Using LDA in CP2K 2026.2, I look for the biaxial strain in the (0001) plane at which the mean nearest-neighbour distance of Bi2Te3 (R-3m) equals 3.067 Å, within 0.001 Å. You can choose among -2.25, -1.5, -0.75 and 0 %, since these are the settings at which runs can be done.

At 0 %, the first result is 3.087 Å.

The value so far is too high. Since stretching a crystal usually moves its atoms apart, I know which side to search on, and I try -1.5 % next. It gives 3.074 Å.

According to a linear estimate from the last two runs, about -2.31 % should hit the target. The nearest available choice is -2.25 %. It yields 3.067 Å.

That is close enough to 3.067 Å, and the search ends.